Finding the pressure at which AlGa2In3AsN5 (P3m1) reaches a target mean nearest-neighbour distance

To find the pressure that brings the mean nearest-neighbour distance of AlGa2In3AsN5 (P3m1) to 2.052 Å (tolerance 0.002 Å), we ran a series of PBEsol calculations in the unnamed code. Only the settings 0, 2, 4 and 8 GPa are accessible in the present set of runs.

The first run, at 2 GPa, gives 2.041 Å. At this stage the result was too low. It is known that pressure usually brings the atoms closer together, so 0 GPa was chosen next, giving 2.051 Å. The result agrees with the target of 2.052 Å within the tolerance, so the search stopped here.